For Sc2InN3 (I4/mmm), the task is to locate the biaxial strain in the (001) plane that gives a density of 5.656 g/cm³, with a tolerance of 0.005 g/cm³. The runs are done with PBE in VASP. It is worth keeping in mind that the runs are limited to a fixed set of settings, namely -1.5, -1, -0.5 and 0 %.

We start at −0.5 % and obtain 5.692 g/cm³.

As stretching a crystal usually lowers its density, and the present value is too high, the search moves towards 0 %. With this setting we obtain 5.657 g/cm³.

The result therefore meets the target of 5.656 g/cm³ within the tolerance, and we end the search.